The goal is to find the biaxial strain in the (001) plane that brings the density of LaSb (rock salt) to 5.959 g/cm³, with a tolerance of 0.020 g/cm³. Each run is a PET-OMat-S calculation in UPET. The available runs cover -2, -1, 0, +1 and +2 %, and no other settings.

We start at 0 % and get 6.164 g/cm³. At this point the result is too high, and stretching a crystal usually lowers its density. The search therefore continues with +2 %, which yields 5.953 g/cm³. This lies within the tolerance of the target, so no further runs are needed. By interpolation, the setting for exactly 5.959 g/cm³ is about +1.94 %.